## The ionisation energy of films with (10-10) faces and the choice of a candidate

One at a time, candidates from 8 films with (10-10) faces are calculated with TPSS in VASP until one shows an ionisation energy of 5.70 eV, within 0.05 eV. The geometries come from an earlier relaxation with PBEsol. Previous calculations provide the band gap for all candidates.

| candidate | crystal structure | film | band gap (eV) |
|---|---|---|---|
| AlN(10-10) | wurtzite | 5.4 Å | 2.724 |
| SiGe3(10-10) | P6_3mc | 13.7 Å, H-capped | 0.689 |
| BP(10-10) | wurtzite | 11.0 Å | 0.563 |
| BaCl2(10-10) | P-62m | 20.8 Å | 4.834 |
| Pb3SeS2(10-10) | P-3m1 | 7.3 Å | 1.068 |
| Mg2ZnO3(10-10) | P-3m1 | 10.4 Å | 0.185 |
| GaN(10-10) | – | 8 Å, Ga at the surface | 1.685 |
| Ga2InN3(10-10) | – | 8 Å, In at the surface | 0.332 |

Earlier results for films with (10-10) faces show that those with a larger band gap mostly have a higher ionisation energy. This relation guides the choice among the candidates. The first candidate is BP(10-10), whose ionisation energy comes out as 4.97 eV. Since the value is too low, Pb3SeS2(10-10) is chosen next for its larger band gap of 1.068 eV. It yields 5.07 eV. Too low a result calls for a larger band gap. The choice falls on GaN(10-10), whose band gap is 1.685 eV, and it gives 5.60 eV. The result is too low. The next candidate therefore has a larger band gap: AlN(10-10), at 2.724 eV, which gives 5.67 eV. This crystal meets the target, and the search ends after four runs.